Here we search for the biaxial strain in the (10-10) plane that brings the volume per atom of GaN (wurtzite) to 12.05 Å³, to within 0.02 Å³. Each trial is a calculation with PBE in VASP 6.6.1. Only 0, +0.8, +1.6 and +2.4 % are available as settings for the runs, and any answer must be chosen from among them.

To get started, we calculate at 0 % and obtain 11.76 Å³.

With a value that is too low, we can use what physics tells us to pick the next setting. In this case stretching a crystal usually gives it more volume, which points toward +0.8 %, and that setting gives 11.90 Å³.

From a linear estimate based on the latest two runs, the target should be reached at about +1.66 %. We choose +1.6 % as the nearest setting and obtain 12.04 Å³.

This is close enough to 12.05 Å³ to count as a match, so no further runs are needed. In total we made three runs.